**Search among crystals that contain sodium for a target band gap**

Starting from 9 crystals that contain sodium, candidates were calculated one by one with PBEsol in GPAW to find one with a band gap of 0.544 eV, within 0.090 eV. Before these calculations, all structures were relaxed with LDA. The table below gives the known mean atomic mass of each candidate.

\begin{tabular}{lr}
\hline
candidate & mean atomic mass (u) \\
\hline
NaTaO3 (P4/mbm) & 50.4 \\
NaTaO3 (cubic perovskite) & 50.4 \\
Na3Pb2 (Cmmm) & 96.7 \\
NaLiTa2O6 (Cmmm) & 48.8 \\
NaGe3P3 (Pmc2\_1) & 47.7 \\
NaAg2SbS4 (I-42m) & 61.1 \\
KNa3Ga6 (I4mm) & 52.6 \\
NaAg2BiS4 (I-42m) & 72.0 \\
NaNO3 (R-3c) & 17.0 \\
\hline
\end{tabular}

The choice of the next candidate was guided by earlier results for crystals that contain sodium: in these, a higher mean atomic mass was mostly found together with a smaller band gap.

1. The search started from NaNO3, which gave 3.173 eV.
2. This was too high, so a crystal with a higher mean atomic mass came next: NaAg2SbS4, with a mean atomic mass of 61.1 u. It gave 0.558 eV.

This crystal met the target of 0.544 eV and was therefore the one sought.